## Zr3Ta4C7 (R3m): the biaxial strain in the (0001) plane that gives a chosen volume per atom

Search over biaxial strain in the (0001) plane for Zr3Ta4C7 (R3m). Target volume per atom: 11.170 Å³ within 0.030 Å³. Each run is a PBEsol calculation in VASP. Calculations can be done for -4.5, -3, -1.5 and 0 % and for no other settings.

First setting -4.5 %. The value comes out as 10.961 Å³. The value so far is too low. It is known that stretching a crystal usually gives it more volume. So the next setting is -3 %. It gives 11.189 Å³. This is within the tolerance. The search ends here. Interpolation between the runs puts exactly 11.170 Å³ at about -3.13 %.